### Screening chlorine-doped crystals for a target substitution energy

The workflow calculates the substitution energy of 10 chlorine-doped crystals, one at a time. It stops when a result lies within 0.20 eV of 1.09 eV. The calculations use PBE in VASP 6.6.1. The table below gives the known change in volume per atom of each candidate. The values are taken from earlier calculations.

| candidate | crystal structure | defect | change in volume (%) |
|---|---|---|---|
| GaCuTeS | I2_12_12_1 | Cl-doped, cell of 32 atoms | 3.57 |
| Cu3Se2 | P-42_1m | Cl-doped, cell of 30 atoms | 0.71 |
| Ba2TiSnO6 | P4mm | Cl-doped, cell of 40 atoms | 6.32 |
| ZrMoN2 | P-6m2 | Cl-doped, cell of 36 atoms | 5.15 |
| TlAgSe | Pnma | Cl-doped, cell of 24 atoms | 1.58 |
| Ba2ZrTiO6 | P4mm | Cl-doped, cell of 40 atoms | 4.70 |
| Zn2CdS3 | R3 | Cl-doped, cell of 24 atoms | 3.40 |
| FeS2 | Pnnm | Cl-doped, cell of 24 atoms | 1.81 |
| ZrTe | NiAs type | Cl-doped, cell of 36 atoms | -1.06 |
| ZnS | wurtzite | Cl-doped, cell of 36 atoms | 2.42 |

The choice of candidates is guided by earlier results for chlorine-doped crystals. In these, the substitution energy is mostly higher when the change in volume per atom is larger.

Cl-doped ZnS is calculated first. It gives 1.63 eV.

The result lies above the target. The search moves to a smaller change in volume per atom. The next candidate is Cl-doped TlAgSe, with 1.58 %. It yields -0.11 eV.

The linear estimate through the last two points is a change in volume per atom of about 2.16 %. No remaining candidate matches it exactly. Cl-doped FeS2 is nearest, at 1.81 %, and gives 1.18 eV.

The sought crystal has been found. No further candidates are checked.